### Matching a desired change in volume per atom within point defects in crystals that contain tellurium

This search goes through 10 point defects in crystals that contain tellurium to find a change in volume per atom of −1.52 % within 0.10 %. The calculations use PBEsol in the unnamed code, one candidate at a time. Earlier calculations provide the distance to the site's neighbours for every candidate. The following table collects these values.

```
candidate	crystal structure	defect	mean distance to neighbours (Å)
ZnCd3Te2S2	Cmm2	Cu-doped, cell of 32 atoms	2.43
Hg4TeS3	P-43m	Cl-doped, cell of 32 atoms	2.84
MgHgTeSe	R3m	14.3% Tl	2.92
MgHgTe2	I-42d	10% Ag	2.73
Zn5TeSe4	I-4m2	20% Sb	2.97
Cu2HgSiTe4	I-42m	In-doped, cell of 40 atoms	2.77
Zn3Te2Se	I-4m2	As-doped, cell of 30 atoms	2.38
PtTeSe	Cm	Sb-doped, cell of 27 atoms	2.67
HgZnTe2	I-42d	Bi-doped, cell of 32 atoms	2.74
Zn5CdTe5S	P3m1	Cu-doped, cell of 48 atoms	2.53
```

Earlier results for point defects in crystals that contain tellurium show that those with a larger distance to the site's neighbours mostly have a larger change in volume per atom. This guides the choice among the candidates.

The first candidate is Bi-doped HgZnTe2, with a change in volume per atom of 0.28 %. This result is too high, so the next candidate should have a smaller distance to the site's neighbours. It is Sb-doped PtTeSe, with a distance to the site's neighbours of 2.67 Å, and gives 0.02 %. The result is above the target. A smaller distance to the site's neighbours is chosen next: Cu-doped Zn5CdTe5S, with 2.53 Å, which gives −1.69 %. The search ended without a match after three runs. Based on the results so far and the search rule, the sought crystal should have a distance to the site's neighbours between 2.53 Å and 2.67 Å. None of the untried candidates falls in this range. The closest result was that of Cu-doped Zn5CdTe5S, with −1.69 %.